I looked for a crystal among 12 crystals that contain nitrogen whose formation energy is -0.9499 eV/atom to within 0.0900 eV/atom, computing one at a time with PBEsol in Quantum ESPRESSO 7.5. Here are the candidates with their volume per atom, taken from earlier calculations:

```
candidate   structure  volume per atom (Å³)
HfW4CN4           R3m                10.339
TaNb3P3N           Pm                14.331
YAl3N4          P-43m                12.151
In2BAsN2         Imm2                14.692
ZrHf2TiN4        P2/m                11.035
Zr2HfTi3N6       C2/m                10.617
Cu6Br3N         Fm-3m                16.468
Al3P2N          I-4m2                16.424
Sc2AlInN4          Cm                10.817
Ta7CrN8         P-3m1                10.301
HfTiVN3         P-3m1                 9.730
In2SbN           P3m1                23.378
```

Among crystals that contain nitrogen, those with a larger volume per atom have mostly had a higher formation energy in earlier results. That guides which candidate to try.

First candidate In2BAsN2, result -0.1265 eV/atom. Above the target. A smaller volume per atom is tried with Zr2HfTi3N6 (10.617 Å³), which gives -1.9202 eV/atom. A straight line through the last two results puts the target at a volume per atom of about 12.821 Å³. Closest among those left is YAl3N4 (12.151 Å³), which gives -1.3310 eV/atom. Linear estimate: the target sits at a volume per atom near 13.143 Å³. Of the remaining candidates, TaNb3P3N (14.331 Å³) is closest, giving -0.9795 eV/atom. That is the one, so no further candidates need to be checked.